For BN (zinc blende), I searched for the share of B replaced by Al that brings the entropy at 298 K to 3.47 J/(K·mol of atoms) ± 0.40 J/(K·mol of atoms). All runs used PBE in VASP. My runs are restricted to a fixed set of settings, namely 0, 25, 50, 75 and 100 %.

The first run, at 50 %, gave 7.63 J/(K·mol of atoms).

The value is above the target. To find the direction, I tried 100 %, which gave 10.41 J/(K·mol of atoms).

Since the value moved away from the target, I went to 25 % on the opposite side and obtained 5.69 J/(K·mol of atoms).

The last step went the right way but not far enough, so I ran 0 % next. It gave 3.37 J/(K·mol of atoms).

The result lies within the tolerance of the target, so no further runs are needed.